The task is to find the biaxial strain in the (0001) plane at which Ga4TeSe3 (P3m1) has a mean nearest-neighbour distance of 2.4957 Å, to within 0.0007 Å. The calculations use PET-OMat-S+D3(BJ) in UPET. The choice of settings is limited to -0.5, 0, +0.5 and +1 %.

The search begins at 0 %, with a result of 2.4909 Å. The value so far is too low. Since stretching a crystal usually moves its atoms apart, the next run uses +0.5 %. It gives 2.4943 Å.

Still on the same side of the target, we go on to +1 %. This gives 2.4977 Å. Both neighbouring settings, +0.5 % and +1 %, miss the tolerance, although the target of 2.4957 Å lies between their results. The search therefore reports +0.5 % as the closest, with 2.4943 Å. Interpolating linearly between the two results gives an estimate of about +0.71 %.